Target: a transverse speed of sound of 2.34 km/s, within 0.08 km/s, among 12 crystals of space group Pmn2_1. Each candidate is calculated separately with PET-OMAD-S in UPET.

Earlier calculations give the volume per atom of every candidate, listed below.

| candidate | volume per atom (Å³) |
|---|---|
| LuHO2 | 10.85 |
| GeSn2C | 21.25 |
| Si2Ge3Pb | 24.21 |
| Al2AsP | 21.62 |
| GaHO2 | 7.85 |
| PdPtSi2 | 14.70 |
| AlGa2SbAs2 | 24.60 |
| Ga2AsP | 21.34 |
| PtIrSi2 | 14.44 |
| In2AsP | 26.77 |
| GaInSe2 | 23.97 |
| B2PN | 8.52 |

The choice leans on earlier results for crystals of space group Pmn2_1, where a larger volume per atom has mostly meant a lower transverse speed of sound. First candidate: Ga2AsP. Its transverse speed of sound comes out at 2.91 km/s. That's too high, so next is a crystal with a larger volume per atom: Si2Ge3Pb, at 24.21 Å³. It gives 2.38 km/s. That matches the target of 2.34 km/s, and the search is done after two runs.